To establish the thickness of a film with (110) faces at which the electron affinity of CdTe (zinc blende) equaled 3.947 eV to within 0.010 eV, a series of PBE+D3 calculations was run in GPAW. The calculations were carried out on structures relaxed with PBEsol. Only the settings 6.9, 9.2, 11.5 and 13.8 Å were available for the calculations.

The first run, at 6.9 Å, gave 3.673 eV.

Since the opening run at an outermost setting fell short of the target, the search continued on the one remaining side, with 9.2 Å, which yielded 3.773 eV.

The previous step moved toward the target without reaching it. A run further along, at 13.8 Å, yielded 3.950 eV.

This met the target of 3.947 eV within the tolerance, completing the search after three runs.